Finding a crystal with a target density among crystals that contain selenium

Here the search runs over crystals, not settings: 11 crystals that contain selenium, each calculated in turn with PET-OMAD-S in UPET 0.3.1, until one has a density of 8.072 g/cm³ within 0.200 g/cm³. The mean atomic mass of every candidate is already known:

| candidate | mean atomic mass (u) |
|---|---|
| Mg2CdSe2S (Cmc2_1) | 58.5 |
| Na2In2SeS3 (Cm) | 56.3 |
| Pb4Se3S (Pm-3m) | 137.2 |
| CdAg2SiSe4 (I-42m) | 84.0 |
| ZrHf3Se8 (P1) | 104.9 |
| Zn4TeSe2S (I-4) | 72.4 |
| LiZnPTe3Se (P1) | 80.7 |
| Cs3KNa4Se4 (P-43m) | 70.5 |
| SrHfSb2Se2 (P4mm) | 111.3 |
| SnPbTeSe (R3m) | 133.1 |
| Ge4Se3S (Pmmm) | 69.9 |

For crystals that contain selenium, earlier results suggest that the density is mostly higher when the mean atomic mass is higher. We let this guide the search.

First comes Cs3KNa4Se4: 3.171 g/cm³. That is too low, so the next crystal should have a higher mean atomic mass: Pb4Se3S, with 137.2 u. It gives 8.202 g/cm³. The answer is Pb4Se3S, with 8.202 g/cm³.